The aim is to identify, among 13 crystals that contain lithium, a crystal whose maximum zone-centre phonon frequency without LO shift is 338.78 cm⁻¹ within 20.00 cm⁻¹. Calculations with vdW-DF-C09 in SIESTA are performed on one candidate at a time.

Previous calculations have established the mean nearest-neighbour distance of each candidate, and these values are summarized in the table.

| candidate | mean nearest-neighbour distance (Å) |
|---|---|
| LiFeN (P6_3mc) | 1.93 |
| Li2VSbO6 (R-3) | 1.90 |
| LiAg (CsCl type) | 2.69 |
| Li2Sn (antifluorite) | 2.84 |
| Li2SnTe3 (Imm2) | 2.72 |
| LiAlO2 (R-3m) | 1.98 |
| Li2NbSbO6 (R-3) | 1.97 |
| LiSbSO (R3m) | 2.45 |
| Li2TaSbO6 (R-3) | 1.97 |
| LiAsBr4 (R-3m) | 2.74 |
| LiBiBr4 (R-3m) | 2.89 |
| LiLaBr4 (R-3m) | 2.92 |
| Li2SiTe3 (Imm2) | 2.59 |

For crystals that contain lithium, the maximum zone-centre phonon frequency without LO shift has been found in most cases to decrease as the mean nearest-neighbour distance increases, which informs the selection of the next candidate. The first calculation concerns Li2SiTe3 and yields a maximum zone-centre phonon frequency without LO shift of 388.25 cm⁻¹. The value lies above the target. The next candidate is therefore LiAg, with a larger mean nearest-neighbour distance of 2.69 Å, and its calculation yields 349.32 cm⁻¹. The result matches the target of 338.78 cm⁻¹, so this crystal is the one sought, found after two runs.